# Determination of the number of layers at which WS2 (P6_3/mmc) attains a specified band gap

A value of the number of layers is sought for which WS2 (P6_3/mmc) has a band gap of 1.129 eV, within 0.040 eV. The band gap is calculated with PW91 using VASP. All crystal structures had first been relaxed with rev-vdW-DF2 before the values were calculated. The available settings are restricted to 1, 2, 3 and 5 layers.

The first run, at 3 layers, gives 1.253 eV.

Too high a value is obtained, and with one run alone the direction cannot be judged. A second run at 1 layer gives 1.892 eV.

The direction was wrong, and the setting is therefore moved to the other side, to 5 layers. This gives 1.132 eV.

The result agrees with the target, 1.129 eV, to within the tolerance. The search is therefore stopped.